### Dependence of the minimum direct gap of CdTe (zinc blende) on biaxial strain in the (111) plane

Problem: find the biaxial strain in the (111) plane at which the minimum direct gap of CdTe (zinc blende) reaches 1.310 eV within 0.020 eV. The minimum direct gap is calculated with G0W0@PBE in VASP. All calculations use structures previously relaxed with PBEsol. The set of permitted settings is restricted to 0, +1, +2 and +3 %.

Starting at 0 %, the result is 1.433 eV.

With +2 %, the next run gives 1.205 eV. This setting was chosen because the first run, made at the outermost available setting, gave a value above the target, which leaves settings on one side only.

From the last two runs a linear estimate gives about +1.1 %, so the next run is at +1 %, the nearest setting to it. It returns 1.315 eV.

With this result the target of 1.310 eV is reached within the tolerance, and the search stops.